The goal is a crystal with a volume per atom of 10.83 Å³, within 0.08 Å³. The candidates are 10 crystals of space group R3 that contain oxygen. We compute them one after another with LDA in VASP. We list the candidates together with their known mean atomic masses.

```
candidate  mean atomic mass (u)
Zn4CdGeO6                    45
Ru2SnPbO6                    62
HfTiPd2O6                    54
Na2TaNbO6                    42
ScGa3O6                      35
Mg2ZrGeO6                    31
Zn4CdCuO6                    44
ZnCdSn2O6                    51
ZrTiMn2O6                    34
Lu2TiGeO6                    57
```

The choice of candidates follows a trend in earlier results for crystals of space group R3 that contain oxygen. There, a higher mean atomic mass mostly comes with a larger volume per atom.

We compute Lu2TiGeO6 first and obtain 12.29 Å³.

The result is too high. We therefore pick a crystal with a lower mean atomic mass: Na2TaNbO6, at 42 u. It gives 11.53 Å³.

This exceeds the target. The next candidate has a lower mean atomic mass. We choose ZrTiMn2O6, with 34 u, which yields 10.79 Å³.

ZrTiMn2O6 meets the target with 10.79 Å³. The search took three runs.